A screen of crystals that contain silicon by effective hole mass

To find a crystal with an effective hole mass of 1.51 mₑ, within 0.08 mₑ, candidates from a set of 8 crystals that contain silicon are calculated one by one. The calculations use PBEsol+D3 in SIESTA 5.4.2. Structural relaxation was done beforehand with r2SCAN, and the values here were calculated on those structures. The following table collects the minimum direct gap of the candidates, as found in earlier calculations.

```json
[
  {"candidate": "Si3GeO8", "structure": "C2", "minimum direct gap (eV)": 4.86},
  {"candidate": "SnSiO4", "structure": "P2", "minimum direct gap (eV)": 2.12},
  {"candidate": "InSiCN", "structure": "P3m1", "minimum direct gap (eV)": 1.63},
  {"candidate": "SiCO4", "structure": "I4_1md", "minimum direct gap (eV)": 4.84},
  {"candidate": "Al2SiO5", "structure": "P-1", "minimum direct gap (eV)": 5.75},
  {"candidate": "Sr3Si2As4", "structure": "C2/c", "minimum direct gap (eV)": 0.97},
  {"candidate": "Sr3Si2Sb4", "structure": "C2/c", "minimum direct gap (eV)": 0.57},
  {"candidate": "SiGe2SnO8", "structure": "C2/m", "minimum direct gap (eV)": 1.71}
]
```

For crystals that contain silicon, the minimum direct gap and the effective hole mass have mostly risen together in earlier results. Those with a larger minimum direct gap tend to have a larger effective hole mass, and this guides the choice.

The search starts with InSiCN, whose effective hole mass turns out to be 0.53 mₑ.

To bring the result up, the search picks a crystal with a larger minimum direct gap: SnSiO4 (2.12 eV). It gives 4.48 mₑ.

By a linear estimate from the last two results, the target corresponds to a minimum direct gap near 1.75 eV. The closest remaining candidate is SiGe2SnO8 (1.71 eV), which yields 1.36 mₑ.

The search ends here without a match. Judging by the results so far and by the rule that guided the search, the wanted crystal should have a minimum direct gap between 1.71 eV and 2.12 eV, but none of the untried candidates lies in that range. The closest result was that of SiGe2SnO8, at 1.36 mₑ.